Which of 9 crystals that contain oxygen has an elastic constant C44 of 41.4 GPa, within 3.0 GPa? The elastic constant C44 is calculated with MACE-MPA-0 in MACE for one candidate at a time. The formation energy of every candidate is known from previous calculations and is collected in the following table.

```
candidate          structure  formation energy (eV/atom)
Na3Ag3I2O2             P-4m2                       −0.83
Hf2GeO6                P-3m1                       −2.83
Sr2RuSnO6              Fm-3m                       −2.07
BeO                 wurtzite                       −2.88
SrPbO3                  P3m1                       −1.69
YTiO3       cubic perovskite                       −3.13
Cs2NbSbO6             P4/mmm                       −1.87
CuSnO3                   R32                       −1.22
LaLuScAlO6                R3                       −3.44
```

Earlier results for crystals that contain oxygen show that those with a higher formation energy mostly have a lower elastic constant C44. This relation guides the choice among the candidates.

1. Na3Ag3I2O2 is taken first, with a result of 18.3 GPa.
2. To raise the value, a crystal with a lower formation energy is needed. CuSnO3, with −1.22 eV/atom, gives 14.3 GPa.
3. The rule of thumb fails for CuSnO3, whose result lies further from the target. Other things besides the formation energy matter, and the search continues. Since the value is too low, Cs2NbSbO6 is chosen next for its lower formation energy of −1.87 eV/atom. It yields 90.5 GPa.
4. A straight line through the last two results puts the target at a formation energy of about −1.45 eV/atom. Among the crystals left, SrPbO3 comes nearest, with −1.69 eV/atom, and it gives 41.0 GPa.

With this result the search is complete after four runs, and this crystal is the one sought.